**AlMo3C2 (P6_3/mmc): setting the mean nearest-neighbour distance by biaxial strain in the (0001) plane**

We look for the biaxial strain in the (0001) plane that gives AlMo3C2 (P6_3/mmc) a mean nearest-neighbour distance of 2.2226 Å, to within 0.0008 Å. Each run is a PET-OMAD-S calculation in UPET. Each run must use one of the listed settings. These are -2.4, -1.2, 0, +1.2 and +2.4 %.

Run one is at 0 %. It yields 2.2170 Å. Our value is too low. Because stretching a crystal usually moves its atoms apart, the search moves toward +2.4 %. That run gives 2.2248 Å. Next comes a linear estimate. The last two runs point to about +1.7 %. At +1.2 %, the closest setting, the result is 2.2210 Å. At this point the search stops. Neither +1.2 % nor +2.4 % is within the tolerance, although 2.2226 Å lies between their results. The two are neighbours. Closest is +1.2 %, with 2.2210 Å. Interpolating linearly gives about +1.7 % for the target.